**Determination of the biaxial strain in its plane giving a set minimum direct gap for GaInSe2 (single layer)**

For GaInSe2 (single layer), which biaxial strain in its plane gives a minimum direct gap of 1.74 eV within 0.02 eV? Calculations with PBE in SIESTA 5.4.2 decide. The admissible settings are -1.5, -0.75, 0, +0.75 and +1.5 %, and no others.

Starting at 0 %: 1.60 eV.
Below the target, with no direction known from a single run. Run 2, at −0.75 %: 1.75 eV.
That meets the target of 1.74 eV within the tolerance, so no further run is needed.
Exact value 1.74 eV: at about −0.700 %, by interpolation between runs.